Finding the biaxial strain in the (100) plane that gives WSi2 (I4/mmm) the wanted mean nearest-neighbour distance

Question: which biaxial strain in the (100) plane brings the mean nearest-neighbour distance of WSi2 (I4/mmm) to 2.5595 Å, within 0.0030 Å? We use PBE calculations in VASP to find out. Pick the setting from this list: -2.25, -1.5, -0.75 and 0 %. Other values cannot be run.

Run 1 is at 0 %. We get 2.6134 Å. The value so far is too high. Since stretching a crystal usually moves its atoms apart, we move to −0.75 %. It gives 2.5961 Å.

We draw a straight line through the last two results. It meets the target at about −2.34 %. We run at −2.25 %, the closest setting we have, and get 2.5584 Å. We are close enough to 2.5595 Å now, so we stop. In total we made three runs.